The task is to find the strain along [1-100] under uniaxial stress at which the volume per atom of LiTaAuCl6 (R3) reaches 22.92 Å³, within 0.01 Å³. We answer this with rev-vdW-DF2 calculations in VASP 6.6.1. You can pick from -3, -2, -1 and 0 %, and no other settings are possible for the runs.

Our starting point is 0 %, with a result of 23.05 Å³.

It helps to remember that stretching a crystal usually gives it more volume. Our value is too high, so -2 % is the next setting on the right side, and it gives 22.92 Å³.

With 22.92 Å³ at -2 %, we are within tolerance, so the search ends here after two runs.